# Ba2LiOsO6 (Fm-3m): adjusting the biaxial strain in the (111) plane to reach a set volume per atom

The task in this exercise is to find the biaxial strain in the (111) plane that brings the volume per atom of Ba2LiOsO6 (Fm-3m) to 13.62 Å³, to within 0.02 Å³, using PET-OMat-S as implemented in UPET. Calculations are available only at the following settings: -0.75, 0, +0.75 and +1.5 %.

Starting at 0 %, the calculation yields 13.78 Å³. The value so far is too high. Because stretching a crystal usually gives it more volume, the next setting should lie on the side this indicates, so we try -0.75 %. It gives 13.62 Å³. We have reached the target of 13.62 Å³ within the tolerance, so we stop.